Exercise: search 9 crystals that contain carbon for a formation energy of -1.180 eV/atom. The tolerance is 0.070 eV/atom. We calculate one candidate at a time with LDA in SIESTA 5.4.2.

Earlier calculations give the volume per atom of each candidate. The table below lists these values.

<table>
<tr><th>candidate</th><th>volume per atom (Å³)</th></tr>
<tr><td>TiMoC (R3m)</td><td>12.236</td></tr>
<tr><td>TaC (rock salt)</td><td>10.733</td></tr>
<tr><td>HfSiC2 (P3m1)</td><td>12.762</td></tr>
<tr><td>Ta2CN (C2/m)</td><td>10.558</td></tr>
<tr><td>GeSnC2 (P-6m2)</td><td>16.689</td></tr>
<tr><td>Ti5SiC6 (P31m)</td><td>11.275</td></tr>
<tr><td>V4CN3 (Cmmm)</td><td>8.423</td></tr>
<tr><td>SiC (NiAs type)</td><td>8.266</td></tr>
<tr><td>Ge2Sn3C (P3m1)</td><td>23.941</td></tr>
</table>

For crystals that contain carbon, earlier results link the volume per atom to the formation energy. A larger volume per atom mostly comes with a higher formation energy. The search follows this trend.

The first candidate is V4CN3. Its formation energy comes out as -1.375 eV/atom. The result falls short of the target. The next candidate should have a larger volume per atom. We take Ta2CN, whose volume per atom is 10.558 Å³, and obtain -1.173 eV/atom. This is within the tolerance. So this crystal is the one we were looking for.